The hunt through crystals of space group R3m that contain sulfur for a given density

Which of 10 crystals of space group R3m that contain sulfur has a density of 4.598 g/cm³, within 0.090 g/cm³? To find out, the density is calculated with MACE-MPA-0+D3(BJ) in MACE, one candidate at a time. What is known in advance is the mean atomic mass of each candidate, given in the following table.

| candidate | mean atomic mass (u) |
|---|---|
| CdPbSeS | 108 |
| In2SeS | 85 |
| Zn5Se2S3 | 58 |
| Sc4ZnAs4S | 58 |
| MgZn4S5 | 45 |
| ZnGa2S4 | 48 |
| ZnBe3Te3S | 63 |
| GaInS2 | 62 |
| Sn4TeSeS6 | 73 |
| Sb2TeSeS | 96 |

Earlier results for crystals of space group R3m that contain sulfur show that those with a higher mean atomic mass mostly have a higher density. This guides the choice of the next candidate. Calculated first, In2SeS yields a density of 4.924 g/cm³. That is too high, so the next candidate should have a lower mean atomic mass: Sn4TeSeS6, at 73 u. It gives 4.988 g/cm³. The result for Sn4TeSeS6 moved away from the target, against the rule of thumb, so mean atomic mass is not all that counts. The search continues. Since the result is too high, the search turns to ZnBe3Te3S, whose mean atomic mass is lower at 63 u. Its result is 4.924 g/cm³. Since the result is too high, the search turns to Zn5Se2S3, whose mean atomic mass is lower at 58 u. Its result is 4.639 g/cm³. This is the crystal the search was looking for, found after four runs.